Using PBEsol in the unnamed plane-wave code, we search for the biaxial strain in the (0001) plane that gives Li4CuAuSb2 (R3m) a density of 6.685 g/cm³, within 0.020 g/cm³. At settings other than 0, +1, +2 and +3 %, no runs could be done.

The first run, at 0 %, gives 6.802 g/cm³. Up to this point the value was too high. It is known that stretching a crystal usually lowers its density, so the search moved to +2 % and obtained 6.575 g/cm³. A straight line through the last two runs reaches the target at about +1.0 %. The nearest available setting is +1 %, which gives 6.688 g/cm³. The difference from the target is within the tolerance, and the search was complete after three runs.